Which of 12 crystals that contain lithium has a bulk modulus of 64.03 GPa, within 5.00 GPa? We answer this one candidate at a time. Each calculation uses PBE in VASP.

From earlier calculations we have the following volumes per atom.

```
candidate,volume per atom (Å³)
NaLi3Br4 (Pm-3m),22.78
NaLiSc2Se4 (P4/mmm),21.25
LiMg2Ag (Heusler),18.62
Li2TaAsO6 (P4/m),10.51
LiInO2 (P-6m2),12.74
CsLiCrO4 (F-43m),19.91
Li2AlBS4 (I-4),17.56
Li2MgAg3 (P-3m1),16.96
Li5InP (P4/mmm),17.74
Li2PtC2 (P-3m1),13.62
LiLaSn2O6 (Fm-3m),13.41
LiTa2AgO6 (R3),11.88
```

For crystals that contain lithium, volumes per atom and bulk moduli mostly move in opposite directions in earlier results. So a larger volume per atom points to a lower bulk modulus. The choice follows this rule.

The first candidate is Li5InP. Its bulk modulus comes out as 27.67 GPa. The value is too low. We choose Li2PtC2, whose volume per atom is smaller, at 13.62 Å³. It returns 66.27 GPa. This crystal fits. The search is complete after two runs.